Tuning the bulk modulus of NaF (rock salt) by share of F replaced by H

This section determines the share of F replaced by H at which the bulk modulus of NaF (rock salt) reaches 30.0 GPa, within 1.0 GPa. The answer is obtained from PBEsol calculations in Quantum ESPRESSO. The available runs are restricted to the settings 0, 25, 50, 75 and 100 %.

Starting at 0 %, the calculation returns 49.4 GPa.

Because the initial run was made at the extreme setting and its value was too high, the search could continue in one direction only. At 50 % the value is 35.6 GPa.

From the last two runs, a linear estimate puts the target at approximately 70 %. The next run is therefore at 75 %, the nearest setting available, and gives 29.5 GPa.

The value is within the tolerance of the target, so the search stops here, after three runs in total.